Which biaxial strain in the (010) plane gives W5Mo2 (C2/m) a volume per atom of 15.539 Å³? A deviation of up to 0.020 Å³ is accepted. The volume per atom is calculated with MACE-MPA-0 in MACE. Only -2.4, -1.6, -0.8 and 0 % are open to calculation.

The first setting tried is 0 %. It yields 15.924 Å³.
Current value: too high. Because stretching a crystal usually gives it more volume, we move to −0.8 %. Result: 15.793 Å³.
Assuming a straight line through the last two runs, the target falls at about −2.35 %. The nearest setting, −2.4 %, gives 15.536 Å³.
This is within the tolerance. The search ends.